Which of 11 crystals that contain silicon has a minimum direct gap of 4.48 eV, within 0.10 eV? Calculations with WC in ABINIT 10.8.3, one candidate at a time, can find out. The structures themselves come from an earlier relaxation with PBEsol.

The mean atomic mass of every candidate is already known and is listed below.

| candidate | structure | mean atomic mass (u) |
|---|---|---|
| Si2SnO6 | C222 | 30 |
| Si5Sn3 | P-43m | 62 |
| ZrSi2GeO8 | Imm2 | 29 |
| SnSiO4 | P2_1/c | 35 |
| ZnSiBi2O6 | R3 | 61 |
| Si3N4 | P6_3/m | 20 |
| Zr2HfSiO8 | Pmm2 | 43 |
| HfSi2O6 | C222 | 37 |
| TiSi2O6 | C222 | 22 |
| SiO2 | P6_222 | 20 |
| MgSiN2 | I-42d | 20 |

Previous results offer a hint for crystals that contain silicon: where the mean atomic mass is higher, the minimum direct gap is mostly smaller.

To begin, Si2SnO6 is calculated. Its minimum direct gap is 3.30 eV. Since the value is below the target, Si3N4 follows, its mean atomic mass of 20 u being lower. It returns 4.42 eV. That matches the target of 4.48 eV, so this crystal is the one sought.